Among 8 crystals of four elements, which one has a maximum zone-centre phonon frequency without LO shift close to 1209.41 cm⁻¹? We accept anything within 20.00 cm⁻¹. Each run is a GFN1-xTB calculation in tblite.

Each candidate comes with a known mean atomic mass. The table shows these values.

| candidate | mean atomic mass (u) |
|---|---|
| In4SbAs2P (I-42m) | 95.23 |
| AlGa4SbAs4 (I-4m2) | 72.73 |
| Ti2MoSnS8 (C2/m) | 47.24 |
| AlGa6As5P2 (Cm) | 62.99 |
| GaB3P2N2 (Imm2) | 24.01 |
| Al7InAs3P5 (Cm) | 42.71 |
| AlB5As2P4 (Cm) | 29.56 |
| AlGa5As3P3 (Pm) | 57.77 |

Earlier results for crystals of four elements show a trend. Those with a higher mean atomic mass mostly have a lower maximum zone-centre phonon frequency without LO shift. We use this to guide the choice. First up is AlGa6As5P2, which gives 385.16 cm⁻¹. Too low. We move to AlB5As2P4, whose mean atomic mass is lower at 29.56 u. That gives 725.03 cm⁻¹. The value is below the target. Next comes a crystal with a lower mean atomic mass: GaB3P2N2, at 24.01 u. Its result is 1208.74 cm⁻¹. This meets 1209.41 cm⁻¹ within the tolerance. So the search has found its crystal.